# Selecting one of the crystals that contain nitrogen by its band gap

The target is a band gap of 0.52 eV with a tolerance of 0.10 eV, among 13 crystals that contain nitrogen. Calculations use r2SCAN+rVV10 in VASP 6.6.1, one candidate at a time. The calculations start from structures that had already been relaxed with rev-vdW-DF2.

The following table gives the mean atomic mass, already known, for each candidate.

```json
[
  {"candidate": "AlB2N3 (Fmm2)", "mean atomic mass (u)": 15.1},
  {"candidate": "GaB3As2N2 (Pmm2)", "mean atomic mass (u)": 35.0},
  {"candidate": "B3SbN4 (C2/m)", "mean atomic mass (u)": 26.3},
  {"candidate": "InB2N3 (P6_3/mcm)", "mean atomic mass (u)": 29.7},
  {"candidate": "GaInBN3 (P3m1)", "mean atomic mass (u)": 39.6},
  {"candidate": "InBN2 (P-3m1)", "mean atomic mass (u)": 38.4},
  {"candidate": "CuBiHN (R3m)", "mean atomic mass (u)": 71.9},
  {"candidate": "AlGa3Sb2N2 (Cm)", "mean atomic mass (u)": 63.5},
  {"candidate": "SiPbN2 (P-6m2)", "mean atomic mass (u)": 65.8},
  {"candidate": "AlInB2N4 (P3m1)", "mean atomic mass (u)": 27.4},
  {"candidate": "AlGa3B2N6 (Amm2)", "mean atomic mass (u)": 28.5},
  {"candidate": "AlBN2 (Cmm2)", "mean atomic mass (u)": 16.5},
  {"candidate": "Al2B3N5 (Fmm2)", "mean atomic mass (u)": 15.6}
]
```

The choice follows a trend from earlier results for crystals that contain nitrogen: where the mean atomic mass is higher, the band gap is mostly smaller.

For AlGa3Sb2N2, the first candidate, the calculated band gap is 0.00 eV. Since the value falls short of the target, we pick GaInBN3, with a lower mean atomic mass of 39.6 u. Its result is 0.00 eV. The last result is below the target, so InB2N3 follows, whose mean atomic mass of 29.7 u is lower. It yields 2.65 eV. A linear estimate from the last two results places the target near a mean atomic mass of 37.7 u. The closest candidate left is InBN2, at 38.4 u, which yields 0.00 eV. Drawing a straight line through the last two points gives a mean atomic mass of about 36.7 u for the target. GaB3As2N2, with 35.0 u, is the nearest remaining candidate and gives 0.48 eV. This is the crystal the search was looking for. It took five runs.